Determination of the pressure that yields a prescribed lattice parameter a in LuTi2BiO6 (P4/mmm)

At which pressure does the lattice parameter a of LuTi2BiO6 (P4/mmm) come to 3.793 Å, within 0.002 Å? This is determined below with LDA in the unnamed code. The settings considered here are restricted to 0, 2, 4 and 6 GPa.

A first calculation at 0 GPa gives 3.817 Å. It is known that pressure usually shortens the lattice parameters. With the current value too high, the calculation was therefore repeated at 4 GPa, which yielded 3.794 Å. The result is therefore sufficiently close to the target of 3.793 Å, and no further runs were needed.